Selection by surface energy among films that contain indium

Which of 10 films that contain indium has a surface energy of 0.348 J/m², within 0.040 J/m²? The surface energy is calculated with PBE in Quantum ESPRESSO, one candidate at a time.

Values of mean nearest-neighbour distance for the candidates, taken from earlier calculations:

| candidate | crystal structure | film | mean nearest-neighbour distance (Å) |
|---|---|---|---|
| In3Pd2(0001) | P-3m1 | 5.6 Å | 2.83 |
| In2AuSn2(001) | C2/m | 19.1 Å | 2.98 |
| In2AgSn(110) | P4/mmm | 7.0 Å | 3.07 |
| InN(110) | zinc blende | 10.7 Å | 2.15 |
| In2B(001) | Pnnm | 5.7 Å | 2.30 |
| ScAlInN3(11-20) | P3m1 | 4.7 Å | 2.08 |
| InP(001) | rock salt | 8.2 Å | 2.73 |
| In2SbAs(11-20) | P3m1 | 9.1 Å | 2.71 |
| AlIn2AsP2(11-20) | P3m1 | 6.2 Å | 2.47 |
| In2AsP(11-20) | R3m | 6.4 Å | 2.59 |

For films that contain indium, earlier results link a larger mean nearest-neighbour distance mostly to a lower surface energy. The search uses this to choose candidates. For ScAlInN3(11-20), the first candidate, the surface energy is 2.175 J/m². Too high. Next is In2AgSn(110), whose mean nearest-neighbour distance is larger at 3.07 Å, giving 0.382 J/m². With the result inside the tolerance of the target, this crystal is the one sought. The search took two runs.